### Screening crystals that contain osmium for a wanted volume per atom

For a set of 10 crystals that contain osmium, the task is to find one with a volume per atom of 11.4 Å³, within 0.4 Å³. Candidates are calculated one by one with PBE in VASP.

The following table gives the known mean atomic mass of each candidate.

```
candidate	structure	mean atomic mass (u)
Fe3Os	Cu3Au type	89.44
RhOs2	Immm	161.12
LaOs3	P4mm	177.40
RhOs2	cubic Laves	161.12
TiOs	CsCl type	119.05
OsC3	Cu3Au type	56.57
CsHf2Os	P6_3/mmc	170.03
Os2Re	P6/mmm	188.89
OsTe	Immm	158.91
NiOs	P4/mmm	124.46
```

For crystals that contain osmium, earlier results show that a higher mean atomic mass mostly goes with a larger volume per atom, and the choice of candidates followed this trend.

CsHf2Os is calculated first, with a result of 33.9 Å³. The value lies above the target. The next candidate, OsC3, has a lower mean atomic mass of 56.57 u and gives 8.6 Å³. Since the value is too low, the next candidate is Fe3Os, with a higher mean atomic mass of 89.44 u. Its result is 11.3 Å³. Fe3Os meets the target with 11.3 Å³, after three runs.